Screening arsenic-doped crystals for a given substitution energy

This section searches 12 arsenic-doped crystals for a crystal with a substitution energy of 7.417 eV, allowing a deviation of 0.400 eV. Calculations with r2SCAN in the unnamed plane-wave code are carried out for one candidate after another.

Earlier calculations give the distance to the site's neighbours of each candidate, as listed in the following table.

| candidate | crystal structure | defect | mean distance to neighbours (Å) |
|---|---|---|---|
| SnO2 | Pa-3 | As-doped, cell of 24 atoms | 2.257 |
| Ta2WMoP4 | Amm2 | As-doped, cell of 24 atoms | 2.552 |
| SiGeSn2 | P3m1 | As-doped, cell of 32 atoms | 2.708 |
| Cu2GeS3 | Imm2 | As-doped, cell of 30 atoms | 2.329 |
| ZrSiO4 | I4_1/amd | As-doped, cell of 48 atoms | 2.131 |
| GaN | wurtzite | As-doped, cell of 36 atoms | 2.151 |
| Y5Si3 | P6_3/mcm | As-doped, cell of 32 atoms | 3.227 |
| SiSn | Cm | As-doped, cell of 32 atoms | 2.544 |
| Ba5Si3 | P4/ncc | As-doped, cell of 32 atoms | 2.513 |
| PtSe | P4_2/mmc | As-doped, cell of 32 atoms | 2.408 |
| TaWMoP3 | P3m1 | As-doped, cell of 24 atoms | 2.555 |
| MgO | rock salt | As-doped, cell of 54 atoms | 2.260 |

For arsenic-doped crystals, earlier results show a general trend: where the distance to the site's neighbours is larger, the substitution energy is mostly lower. This trend guides the choice.

The search begins with As-doped Ta2WMoP4, and the calculation gives 0.952 eV.

This is too low, so the next candidate should have a smaller distance to the site's neighbours: As-doped ZrSiO4, with 2.131 Å. It gives 9.364 eV.

A linear estimate from the last two results suggests a distance to the site's neighbours of roughly 2.228 Å. The closest remaining candidate is As-doped SnO2 (2.257 Å), which yields 7.157 eV.

This is close enough to the target of 7.417 eV, and the search among the crystals ends here.